# Dependence of the mean nearest-neighbour distance of VS2 (CdI2 type) on biaxial strain in the (0001) plane

This section determines the biaxial strain in the (0001) plane for which the mean nearest-neighbour distance of VS2 (CdI2 type) is 2.358 Å within 0.001 Å. All runs use PBE+D3(BJ) in VASP 6.6.1. Runs are available at 0, +1.2, +2.4 and +3.6 % and at no intermediate or further settings.

The first run, at 0 %, gives 2.332 Å. Because stretching a crystal usually moves its atoms apart, a value that is too low indicates which side to search. The next setting was +2.4 %, and the result was 2.349 Å.

From the last two runs, a linear estimate gives roughly +3.7 %. The next run is therefore at +3.6 %, the nearest possible setting, and gives 2.358 Å. This is sufficiently close to the target of 2.358 Å, so the search ends after three runs.